I want to find the pressure at which Sr2TiSnO6 (P4/mmm) has a lattice parameter c of 3.981 Å, within 0.003 Å. For this, I run WC calculations in SIESTA. The set of settings I can compute is fixed to 0, 2, 4 and 8 GPa, and no other setting can be checked.

I begin with a run at 0 GPa and obtain 4.011 Å. So far the value is too high. It is known that pressure usually shortens the lattice parameters. I therefore choose 4 GPa as the next setting and obtain 3.980 Å. This is close enough to 3.981 Å, so no further run is needed.